## Searching among crystals that contain lutetium for a prescribed band gap

Which of 14 crystals that contain lutetium has a band gap of 3.81 eV, within 0.20 eV? We calculate the band gap one candidate at a time with optB88-vdW in SIESTA.

Below, each candidate is given with its formation energy from prior calculations.

| candidate | structure | formation energy (eV/atom) |
|---|---|---|
| LuCdSn | half-Heusler | -0.11 |
| LuAlGa2Se6 | R3 | -0.90 |
| LuYO3 | P3m1 | -3.89 |
| LuAuSn | half-Heusler | -0.74 |
| LuAlGa2O6 | R3 | -2.74 |
| LiLu4GaS8 | F-43m | -1.97 |
| LuSiO | R-3m | -2.33 |
| LuAlGa2S6 | R3 | -1.21 |
| LuScI2O2 | P4mm | -3.03 |
| LuHgSn | half-Heusler | -0.31 |
| LiLu4InS8 | F-43m | -1.98 |
| LiLu4ScS8 | F-43m | -2.20 |
| LuScBr2O2 | P4mm | -3.21 |
| LaLuAl2O6 | R32 | -3.63 |

Earlier results for crystals that contain lutetium show that a higher formation energy mostly goes with a smaller band gap, which guides the choice of candidates. We start with LuCdSn, which gives 0.00 eV. To raise the result, the search moves to a lower formation energy with LuAlGa2O6 (-2.74 eV/atom), which gives 2.76 eV. Linear estimation gives a formation energy of about -3.74 eV/atom for the target. Among the candidates left, LaLuAl2O6 lies nearest at -3.63 eV/atom, and its result is 4.73 eV. Drawing a straight line through the last two results suggests a formation energy near -3.21 eV/atom. The nearest remaining candidate is LuScBr2O2 (-3.21 eV/atom), giving 3.32 eV. Outcome of the search: no match. The guiding rule and the data so far call for a formation energy between -3.63 eV/atom and -3.21 eV/atom. No untried candidate lies in this window. Across four runs, the closest value, 3.32 eV, was obtained for LuScBr2O2.